Calculations with PBE in Elk were used to determine at which strain along [110] under uniaxial stress the minimum direct gap of ZrO2 (P4_2/nmc) came to 4.08 eV, within 0.01 eV. The structures used here had previously been relaxed with PBEsol. The calculations were restricted to the settings -2.25, -1.5, -0.75 and 0 %, and no other values were accessible.

Starting at -0.75 %, the first result was 4.14 eV.

Too high a value had been obtained, and with only one run the direction was unclear. At 0 %, the second run gave 4.16 eV.

The result had moved away from the target, and the next run, at -1.5 % on the other side, gave 4.11 eV.

A straight line through the last two runs reached the target at about -2.40 %. The nearest available setting was -2.25 %, which gave 4.08 eV.

The result lay within the tolerance of the target, so the search for 4.08 eV was complete after four runs.